## Search over pressure for a chosen volume per atom of Ba2Sn3PbO9 (P4/mmm)

Calculations with PET-MAD-S 1.6 in UPET were used to find at which pressure the volume per atom of Ba2Sn3PbO9 (P4/mmm) came to 13.68 Å³, within 0.04 Å³. The available settings were limited to 0, 2.5, 5, 7.5 and 10 GPa, and no runs were made at other values.

The first run, at 10 GPa, gave 13.16 Å³. 7.5 GPa was tried next and gave 13.33 Å³. It had been chosen because the value was too low and because pressure lowers the volume per atom. A straight line through the last two runs reached the target at about 2.4 GPa. The nearest available setting, 2.5 GPa, gave 13.70 Å³. The result lay within the tolerance around the target of 13.68 Å³, so no further run was made.